The share of Se replaced by Te is sought at which Cd2SeS (P3m1) has a band gap of 0.66 eV, with a tolerance of 0.02 eV. Calculations with PBE in GPAW 26.7.0 decide the question. The set of permitted settings is restricted to 0, 25, 50 and 75 %.

The first run, at 50 %, gives 0.24 eV.

Since the result lies below the target and one run fixes no direction, a further run is made at 0 %. It yields 0.66 eV. The deviation from 0.66 eV is within the tolerance. The search is complete after two runs.